We look among 13 crystals that contain nitrogen for a density of 3.4 g/cm³, within 0.3 g/cm³. The density is computed for a single candidate at a time, using AM05 in SIESTA. The mean atomic mass of every candidate is already known. The table lists it.

| candidate | structure | mean atomic mass (u) |
|---|---|---|
| ZrTi5N6 | C2/m | 34.6 |
| VN | rock salt | 32.5 |
| Cu3N | ReO3 type | 51.2 |
| ScAlB2N4 | Pm | 18.7 |
| TaNb2CN2 | Cm | 67.8 |
| Na3N | P6/mmm | 20.7 |
| ZrWMo2N4 | P2/m | 65.4 |
| ScAlN2 | P4/mmm | 25.0 |
| NbMoN2 | P-3m1 | 54.2 |
| MgSnN2 | R3m | 42.8 |
| Ga2BN3 | R3 | 32.0 |
| ScInN2 | C2/m | 46.9 |
| In2PN | P-4m2 | 68.7 |

A rule of thumb guides the next pick. In earlier results for crystals that contain nitrogen, those with a higher mean atomic mass mostly have a higher density.

The first candidate is NbMoN2. Its density comes out at 8.8 g/cm³.

The result is above the target. We turn to a crystal with a lower mean atomic mass: ScAlB2N4, at 18.7 u. Its result is 3.5 g/cm³.

This is the crystal the search was looking for.